The search concerns 12 crystals that contain bismuth, of which one with a longitudinal speed of sound of 6.02 km/s (within 0.10 km/s) is wanted. Each longitudinal speed of sound is calculated separately with PET-OMat-S in UPET 0.3.1.

Each candidate is listed below with its mean atomic mass, known in advance.

```
candidate           structure  mean atomic mass (u)
NbVBi2O8                I-4m2                 57.48
BiSb3Te3Se3                Cm                119.40
GaRu2Bi                  P2_1                120.21
InSnBi                   I4mm                147.50
ScTi2BiO6                  R3                 44.57
TlBiO3       cubic perovskite                 92.27
Be3BiN                   Pmmm                 50.00
Bi3Sb                      Pm                187.17
AlGaBi2                  P3m1                128.67
InBi2N3                 P-3m1                 95.80
NaBiP2Se6                P2_1                 76.77
LuBi                rock salt                191.97
```

Earlier results for crystals that contain bismuth show that a higher mean atomic mass mostly goes with a lower longitudinal speed of sound. This is used to guide the choice. For InBi2N3, taken first, the longitudinal speed of sound is found to be 4.52 km/s. The result falls short of the target, and a candidate with a lower mean atomic mass is therefore chosen, namely ScTi2BiO6 (44.57 u). It yields 5.95 km/s. The target is met by this crystal, so no further candidates are examined.